# Biaxial strain in the (100) plane and the density of Te6H2C7 (P-1)

For Te6H2C7 (P-1), we look for the biaxial strain in the (100) plane at which the density equals 4.293 g/cm³ within a tolerance of 0.006 g/cm³. The answer is found by running HSE06+D3 calculations in VASP at several settings. Runs can be carried out at -1, -0.5, 0, +0.5 and +1 % and at no other settings.

The initial run is made at +1 % and gives 4.259 g/cm³. The value so far was too low, and since stretching a crystal usually lowers its density, the search moved to 0 %, which gave 4.319 g/cm³. A linear estimate from the last two runs places the target near +0.43 %, so the next run is made at the nearest available setting, +0.5 %. It yields 4.291 g/cm³. The result falls within the tolerance around the target 4.293 g/cm³, which ended the search after three runs.